## The mean nearest-neighbour distance of SrPSe3 (P2_1/c) as a function of biaxial strain in the (001) plane

Using PBE in GPAW 26.7.0, we looked for the biaxial strain in the (001) plane at which the mean nearest-neighbour distance of SrPSe3 (P2_1/c) comes to 2.4069 Å, allowing a deviation of 0.0004 Å. Calculations are available only at -1.5, -0.75, 0, +0.75 and +1.5 %, so the answer is limited to these settings.

The search began at -1.5 %, where the value is 2.4047 Å. It is known that stretching a crystal usually moves its atoms apart. As the value so far is too low, the search turned to 0 %, where the result was 2.4089 Å. The last two runs, joined by a straight line, suggest roughly -0.71 %, and the nearest setting we could use, -0.75 %, yields 2.4067 Å. With this the target of 2.4069 Å is met within the tolerance, and the search is complete.